This study searches 9 crystals of space group C2/m for a maximum zone-centre phonon frequency without LO shift of 845.5 cm⁻¹ within 10.0 cm⁻¹. Each candidate is evaluated in turn with r2SCAN as implemented in the unnamed plane-wave code. Each candidate is listed below together with its mean atomic mass, which is known beforehand.

```
candidate   mean atomic mass (u)
In2Si2O7                      36
Y2ScAu3O6                     76
Ba2Nb2O7                      52
GaBSb2                        81
Sc2Ga2InN5                    41
NbInO4                        45
Y2Sc3InN6                     43
Ge3C                          57
ZrTiO4                        34
```

Earlier results for crystals of space group C2/m indicate that those with a higher mean atomic mass mostly have a lower maximum zone-centre phonon frequency without LO shift, and this trend guides the choice of candidates.

1. The initial calculation, for Y2Sc3InN6, returns a maximum zone-centre phonon frequency without LO shift of 609.0 cm⁻¹.
2. Since the result lies below the target, the next candidate should have a lower mean atomic mass. The choice is ZrTiO4 (34 u), giving 852.0 cm⁻¹.

Agreement with 845.5 cm⁻¹ is achieved within the tolerance, identifying this crystal as the one sought.